Which of 9 crystals that contain cadmium has an effective hole mass of 0.6 mₑ, within 0.1 mₑ? I calculate the effective hole mass one candidate at a time with PBE in SIESTA.

The table below lists the minimum direct gap of every candidate, taken from earlier calculations.

| candidate | minimum direct gap (eV) |
|---|---|
| Zn2CdSnO4 (Pm) | 1.351 |
| Mg2Cd2HgTe5 (P3m1) | 0.636 |
| ZnCdGe2O4 (Cm) | 1.431 |
| CdPb3S4 (R-3m) | 0.774 |
| Mg3CdHg2Te6 (Pm) | 0.813 |
| Zn3CdO4 (Pm) | 0.433 |
| HfCdO3 (R32) | 2.472 |
| MgCd4S5 (R3m) | 1.454 |
| MgCd2Se3 (P3m1) | 1.087 |

For crystals that contain cadmium, earlier results show minimum direct gap and effective hole mass mostly rising together: a larger minimum direct gap usually means a larger effective hole mass. I pick candidates accordingly.

I start with CdPb3S4, which gives 0.3 mₑ. Below the target, so the next candidate should have a larger minimum direct gap. MgCd2Se3, at 1.087 eV, gives 0.3 mₑ. Since the value falls short, I move to a larger minimum direct gap and choose MgCd4S5 (1.454 eV). The result is 0.4 mₑ. That is too low, so I turn to a crystal with a larger minimum direct gap: HfCdO3, at 2.472 eV. It gives 1.6 mₑ. Search ended without a match. The results and the guiding rule point to a minimum direct gap between 1.454 eV and 2.472 eV, but none of the remaining candidates falls in that interval. Closest result: MgCd4S5, with 0.4 mₑ.